In this example we had 9 crystals that contain oxygen and wanted to find one with a Young's modulus of 206.09 GPa, within 9.00 GPa. We calculated the Young's modulus with LDA in CP2K, one candidate at a time. We began by looking up the formation energy of each candidate, which earlier calculations had already provided. These values are collected here.

```
candidate	formation energy (eV/atom)
Cs2CdS2O6 (R-3m)	-1.760
MgGeO3 (R-3)	-2.401
YScP2O8 (I-4m2)	-3.285
BSbO4 (I-4)	-1.716
RbKSn2O3 (R-3m)	-1.552
Ca3ZnO4 (R-3m)	-2.806
LaAlO3 (cubic perovskite)	-3.659
AlGaIn2O6 (P-6m2)	-2.271
MgTi2GeO6 (R3)	-2.831
```

Our choice was guided by earlier results for crystals that contain oxygen. In those, a higher formation energy had mostly come with a lower Young's modulus.

Our first calculation was for BSbO4, which gave 53.77 GPa. We were below the target. Following the rule of thumb, we tried Ca3ZnO4, whose formation energy of −2.806 eV/atom is lower. The result was 156.21 GPa. A straight line through the last two results gave about −3.337 eV/atom for the formation energy we needed. The closest candidate still available was YScP2O8, at −3.285 eV/atom, and it gave 202.11 GPa. This crystal met the target of 206.09 GPa within the tolerance, so we stopped.